Choosing the share of I replaced by Br to tune the lattice parameter c of Mg2PbI6 (R3m)

Using VASP 6.6.1 and PBE+D3(BJ), we sought the share of I replaced by Br at which the lattice parameter c of Mg2PbI6 (R3m) comes to 20.994 Å, with a tolerance of 0.030 Å. We can run at 0, 8.3, 50, 83.3 and 100 % and at no other setting.

A first calculation at 83.3 % yields 19.746 Å. Since the value is too low and one run leaves the direction open, we test 100 % and get 19.391 Å. A linear estimate from the last two runs puts the target at about 24.6 %, so we run the closest setting, 8.3 %, and get 20.992 Å. That matches 20.994 Å within tolerance, so the search stops here, after three runs.